Which of 12 crystals of space group C2 has a minimum direct gap of 3.2 eV, within 0.1 eV? The minimum direct gap is calculated with PBEsol in GPAW for one candidate at a time.

The formation energy of every candidate is known from previous calculations and is collected in the following table.

```json
[
  {"candidate": "ZnGa2Te2Se2", "formation energy (eV/atom)": -0.463},
  {"candidate": "ZnHg2Te3", "formation energy (eV/atom)": -0.172},
  {"candidate": "SiSnSe4", "formation energy (eV/atom)": -0.246},
  {"candidate": "Si2GeSn3N8", "formation energy (eV/atom)": -0.254},
  {"candidate": "Al4N3F3", "formation energy (eV/atom)": -1.955},
  {"candidate": "Zn2Si2As3P", "formation energy (eV/atom)": -0.202},
  {"candidate": "Si3TeO8", "formation energy (eV/atom)": -2.287},
  {"candidate": "Hf3Si3N8", "formation energy (eV/atom)": -1.248},
  {"candidate": "Al3InHg2Se8", "formation energy (eV/atom)": -0.616},
  {"candidate": "LiAgP2S6", "formation energy (eV/atom)": -0.391},
  {"candidate": "AgAsO2", "formation energy (eV/atom)": -0.776},
  {"candidate": "KInP2O7", "formation energy (eV/atom)": -2.135}
]
```

Earlier results for crystals of space group C2 show that those with a higher formation energy mostly have a smaller minimum direct gap. This relation guides the choice among the candidates.

The first candidate is SiSnSe4, whose minimum direct gap comes out as 0.9 eV.

This is too low, so a crystal with a lower formation energy comes next: Al4N3F3, with a formation energy of -1.955 eV/atom. It gives 3.2 eV.

It is thus the crystal that was looked for.